# Which of the crystals with the wurtzite structure meets a target maximum zone-centre phonon frequency without LO shift

Target: a maximum zone-centre phonon frequency without LO shift of 263 cm⁻¹, within 20 cm⁻¹. Candidates: 10 crystals with the wurtzite structure. Method: optB88-vdW in SIESTA, one candidate per run.

The mean atomic mass is already known for every candidate:

```
candidate  mean atomic mass (u)
MgTe                       76.0
MgS                        28.2
InN                        64.4
BN                         12.4
ZnS                        48.7
SiSn                       73.4
CdS                        72.2
GaN                        41.9
HgS                       116.3
CdSe                       95.7
```

For crystals with the wurtzite structure, earlier results show mean atomic mass and maximum zone-centre phonon frequency without LO shift mostly moving in opposite directions. A higher mean atomic mass therefore points to a lower maximum zone-centre phonon frequency without LO shift.

1. Candidate one is InN, at 543 cm⁻¹.
2. Above the target. Next is CdSe, whose mean atomic mass is higher at 95.7 u, giving 181 cm⁻¹.
3. Below the target. Next is MgTe, whose mean atomic mass is lower at 76.0 u, giving 260 cm⁻¹.

The search ends here. This crystal meets the target of 263 cm⁻¹.